# Searching crystals of space group R3m for a given effective hole mass

Here is the search for an effective hole mass of 0.41 mₑ, within 0.03 mₑ, among 14 crystals of space group R3m. Each candidate was calculated in turn with r2SCAN in VASP. From calculations done before, the minimum direct gap of each candidate is as follows:

| candidate | minimum direct gap (eV) |
|---|---|
| Zn4HgTe5 | 0.86 |
| GaAsO3 | 4.10 |
| Sn2Pb3Te4Se | 0.54 |
| Ga5As2P3 | 1.48 |
| Ga7As5P2 | 1.22 |
| LiInTe2 | 0.36 |
| KNbS3 | 1.58 |
| TiSnPb2O6 | 3.13 |
| AlBAsN | 1.05 |
| BaPH | 1.49 |
| Al3B4N7 | 4.66 |
| Al5SbAs2P2 | 1.18 |
| Sn2AsP | 1.43 |
| Si7GeC8 | 3.20 |

Earlier results for crystals of space group R3m show that those with a larger minimum direct gap mostly have a larger effective hole mass as well, so I used that to guide the choice.

I started with Al3B4N7, which gave 0.88 mₑ. The value was above the target. Going to a smaller minimum direct gap meant TiSnPb2O6, at 3.13 eV, which gave 0.77 mₑ. To bring the value down, I chose KNbS3, with a smaller minimum direct gap of 1.58 eV, and it gave 0.66 mₑ. Too high, so I picked Zn4HgTe5, whose minimum direct gap of 0.86 eV is smaller. Its result was 0.24 mₑ. A linear estimate from the last two results gives a minimum direct gap of about 1.15 eV. The nearest candidate still left was Al5SbAs2P2 (1.18 eV), which gave 0.29 mₑ. Going by a straight line through the last two results, a minimum direct gap of about 1.95 eV should hit the target. That made BaPH, with 1.49 eV, the next choice, and it gave 0.39 mₑ. That matches the target of 0.41 mₑ, so the search among the crystals ended here after six runs.